Search among films with (10-10) faces for a target surface energy

This entry searches 14 films with (10-10) faces for a surface energy of 2.211 J/m² within 0.100 J/m². Each candidate is calculated in turn with r2SCAN in VASP.

The following values of mean nearest-neighbour distance come from earlier calculations on the candidates.

\begin{tabular}{lrrr}
\hline
candidate & crystal structure & film & mean nearest-neighbour distance (Å) \\
\hline
Na3P(10-10) & P6\_3/mmc & 4.3 Å & 2.64 \\
MgTe(10-10) & wurtzite & 7.9 Å & 2.72 \\
ZrVN2(10-10) & R-3m & 5.4 Å & 2.02 \\
HfAl2(10-10) & P6\_3/mmc & 13.5 Å & 2.72 \\
ZrAl2(10-10) & P6\_3/mmc & 13.7 Å & 2.75 \\
TaN(10-10) & P-62m & 7.5 Å & 2.09 \\
TiGaNi(10-10) & P-62m & 5.8 Å & 2.46 \\
KSnAs(10-10) & P6\_3mc & 7.1 Å & 2.86 \\
NaLaTe2(10-10) & R-3m & 6.6 Å & 3.06 \\
PdIr5(10-10) & P-3m1 & 9.4 Å & 2.65 \\
Sr(10-10) & hcp & 3.6 Å & 4.24 \\
Pb6Te5Se(10-10) & P-3m1 & 7.8 Å & 3.01 \\
SrAg4Sb2(10-10) & R-3m & 5.4 Å & 2.83 \\
HfN(10-10) & NiAs type & 8.1 Å & 2.21 \\
\hline
\end{tabular}

Within films with (10-10) faces, earlier data link a larger mean nearest-neighbour distance with a lower surface energy in most cases. This guides the choice, and the rule is not applied beyond films with (10-10) faces.

First candidate: Pb6Te5Se(10-10), giving 0.356 J/m². Too low: the search moves to a smaller mean nearest-neighbour distance, choosing ZrVN2(10-10) (2.02 Å). The result is 2.148 J/m². This matches the target of 2.211 J/m² within the tolerance, so the crystal is the one looked for.